Runs with PBEsol in GPAW search for the biaxial strain in the (100) plane that brings the maximum atomic spin moment of Fe4Ge7Sn (Amm2) to 1.28 μB, within 0.01 μB. At -2, -1, 0, +1 and +2 % a run is possible, and at no other setting.

At 0 %, the first result is 1.23 μB.

That is too low. One run cannot show which way to go, so a second one follows at −1 %. It gives 1.16 μB.

From the last two runs, a linear estimate gives roughly +0.7 %. +1 % is the nearest setting on offer, and it yields 1.28 μB.

Close enough to 1.28 μB. The search stops after three runs.